I wanted to find which of 12 crystals that contain niobium has a mean nearest-neighbour distance of 2.098 Å, within 0.030 Å, calculating the mean nearest-neighbour distance for one candidate at a time with PBEsol in VASP.

For every candidate, the mean atomic mass was known beforehand. It is listed below.

| candidate | structure | mean atomic mass (u) |
|---|---|---|
| Nb3VC2N2 | Cm | 47.71 |
| Nb2CuSi2 | Immm | 61.11 |
| SrCa2Zr2Nb2O12 | R-3m | 38.32 |
| Ti2NbVN4 | Pmmm | 36.95 |
| Nb12Bi3Sb | Fm-3 | 116.47 |
| TiNbAl2W2C2 | P3m1 | 73.30 |
| NbV2WS8 | Imm2 | 52.93 |
| LiNbNCl | P-6m2 | 37.33 |
| ScNbBr2N2 | P-6m2 | 54.28 |
| NbBiH2O6 | R-3 | 39.99 |
| NbAg3Te2S2 | Cmm2 | 91.98 |
| Sc2ZrNbAg4 | Pmm2 | 88.19 |

To choose among the candidates, I rely on earlier results for crystals that contain niobium, which show that those with a higher mean atomic mass mostly have a larger mean nearest-neighbour distance.

1. I started with LiNbNCl and obtained 2.298 Å.
2. To bring the value down, I picked Ti2NbVN4, with a lower mean atomic mass (36.95 u), and got 2.079 Å.

This crystal is the one I was looking for.